We look for the biaxial strain in the (100) plane at which Cu2SiSe3 (Cc) has an extinction coefficient at 193 nm of 0.823. A deviation of up to 0.080 is accepted. The calculations use r2SCAN (shifted to the LC-ωPBE gap) in VASP 6.6.1. We can run calculations at the following settings only: 0, +1.5, +3 and +4.5 %.

The first run is at 0 %. It gives 0.070. The first run was made at a setting at one end of the range, and its value was too low, so only settings on one side remain. The next run therefore uses +3 %, which gives 0.668. The last step moved toward the target but fell short. So the next setting is +4.5 %, further along. The result is 1.048. No available setting meets the target. The results for +3 % and +4.5 % lie on either side of 0.823. Both miss the tolerance. The closest is +3 %, which gives 0.668. Straight-line interpolation puts the target at about +3.6 %.